Target: a formation energy of −0.5228 eV/atom, within 0.0500 eV/atom. Candidates: 13 crystals that contain zirconium. I calculate them one by one with PET-OMat-S, in UPET. I start from the mean nearest-neighbour distances calculated earlier for each candidate.

| candidate | structure | mean nearest-neighbour distance (Å) |
|---|---|---|
| ZrTiGe | P4/nmm | 2.65 |
| ZrHfSn | P-62m | 2.93 |
| BaZrPI | R3m | 2.87 |
| ZrHfTi6Si8 | Cmmm | 2.63 |
| ZrPdSi2 | Pmn2_1 | 2.59 |
| ZrHf2MoC4 | C2/m | 2.26 |
| ZrHfCr2N4 | P2/m | 2.15 |
| Zr2TiC3 | Immm | 2.27 |
| ZrWC2 | P4/mmm | 2.24 |
| Zr2Hf2NbN5 | Cm | 2.24 |
| ZrHfAlN3 | P3m1 | 2.16 |
| YZrCu2Ru2 | P3m1 | 2.71 |
| ZrPtRuSi2 | I-4m2 | 2.50 |

Among crystals that contain zirconium, a larger mean nearest-neighbour distance has mostly gone with a higher formation energy in earlier results. This guides my choice.

1. I start with ZrPdSi2. Its formation energy comes out at −0.6334 eV/atom.
2. Below target. The next choice is ZrTiGe, with a larger mean nearest-neighbour distance of 2.65 Å, giving −0.4460 eV/atom.
3. Linear estimate: the target lies near a mean nearest-neighbour distance of 2.63 Å. The closest remaining candidate is ZrHfTi6Si8 (2.63 Å), which gives −0.5056 eV/atom.

This crystal fits, which ends the search.